At which pressure does the lattice parameter c of Ga2CdAs2 (Cmmm) come to 2.72 Å, within 0.01 Å? Calculations with PBE+D3(BJ) in the unnamed code give the answer. Results can be looked up for the settings 0, 2, 4 and 6 GPa, but not for any intermediate setting.

At 0 GPa, the first run gives 2.74 Å. At this point the result is too high. It is known that pressure usually shortens the lattice parameters. The search therefore continues with 2 GPa, and the value becomes 2.72 Å. That is close enough to the target of 2.72 Å, and the search ends after two runs.